## Bulk modulus across crystals that contain tin and the search for a target value

Using GFN1-xTB in tblite 0.8.0, the bulk modulus of 14 crystals that contain tin is calculated one at a time until one comes to 113.30 GPa, within 5.00 GPa. For reference, these are the mean nearest-neighbour distances of the candidates, known from earlier calculations:

```
candidate         mean nearest-neighbour distance (Å)
SiSn7 (P-43m)                                   2.697
Si2GeSn3 (P3m1)                                 2.533
Si3GeSnC3 (Pmm2)                                2.023
Si2Ge3Sn3 (Fmm2)                                2.507
Si5GeSnC3 (Cm)                                  2.025
Si5SnN8 (R-3m)                                  1.848
Si3Ge2Sn (Cm)                                   2.451
SiGe3Sn2 (Cm)                                   2.493
Si5Ge2Sn (Pm)                                   2.436
SiGeSn3 (R3m)                                   2.587
Si7SnC8 (Pm)                                    1.930
Si7SnC8 (F-43m)                                 1.936
SiGe4Sn (P3m1)                                  2.489
Si14GeSn (P-42m)                                2.429
```

Among crystals that contain tin, a larger mean nearest-neighbour distance has mostly gone with a lower bulk modulus in earlier results. That helped decide which candidate to try. Starting with Si7SnC8 (F-43m), the result was 197.57 GPa. The result lies above the target. The next candidate was Si14GeSn, with a larger mean nearest-neighbour distance of 2.429 Å, and it gave 82.71 GPa. Too low, so the search moved to a smaller mean nearest-neighbour distance. The next candidate, Si5GeSnC3 with 2.025 Å, gave 111.71 GPa. That matches the target of 113.30 GPa within the tolerance, so this is the crystal I was looking for. It took three runs to find it.